At which share of Cl replaced by Br does the density of Mg4AsCl5 (P-62m) come to 3.203 g/cm³, within 0.050 g/cm³? We answer this with calculations using r2SCAN in VASP. The settings available for the runs were 0, 20, 60, 80 and 100 %, and no others.

Starting with 20 %, we get 2.579 g/cm³.

Since the value is too low and one run leaves the direction open, we add a run at 80 %, giving 3.173 g/cm³.

The result is within the tolerance, so the search is complete after two runs in total.